I searched for the biaxial strain in the (0001) plane that gives TiReSeS3 (P3m1) a density of 6.25 g/cm³, accepting a deviation of 0.02 g/cm³. All runs used PBE+D3(BJ) with VASP. Please keep in mind that only -3, -2, -1 and 0 % can be computed. Intermediate settings are not accessible.

At 0 %, the calculation gives 6.21 g/cm³.

At this point the result is too low. It is known that stretching a crystal usually lowers its density, so the search moves to -1 %. This gives 6.32 g/cm³. Between -1 % and 0 %, two adjacent settings, the result passes the target of 6.25 g/cm³, but neither lies within the tolerance. The search therefore concludes without a match. The nearest result is that of 0 %, at 6.21 g/cm³, and a straight line between the two results suggests the target would be reached at approximately -0.4 %.